Finding the biaxial strain in the (010) plane that gives W2GeSnO10 (Pm) a target density

Calculations with PET-OMat-S, done in UPET, are used to find the biaxial strain in the (010) plane at which the density of W2GeSnO10 (Pm) comes to 4.531 g/cm³, within a tolerance of 0.010 g/cm³. For reference, the available settings are -0.8, 0, +0.8 and +1.6 %, and no others.

The first run, at 0 %, gives 4.563 g/cm³. The value so far is too high. Since stretching a crystal usually lowers its density, the next run moves to +0.8 %, which gives 4.531 g/cm³. This lies within the tolerance, so the search ends after two runs.